This section looks at the density of CdTe (rock salt). We look for the strain along [001] under uniaxial stress where it equals 7.38 g/cm³, within 0.01 g/cm³. All runs use PBEsol in GPAW. Only the following settings are possible for the runs: -0.8, 0, +0.8 and +1.6 %.

The first run is at -0.8 %. It gives 7.47 g/cm³. It is known that stretching a crystal usually lowers its density. The current value is too high, so the next setting was +0.8 %. This run gave 7.41 g/cm³. We draw a straight line through the last two results. It meets the target at about +1.60 %. So we run at +1.6 %, the closest available setting, and get 7.38 g/cm³. This is within the tolerance, and the search is finished.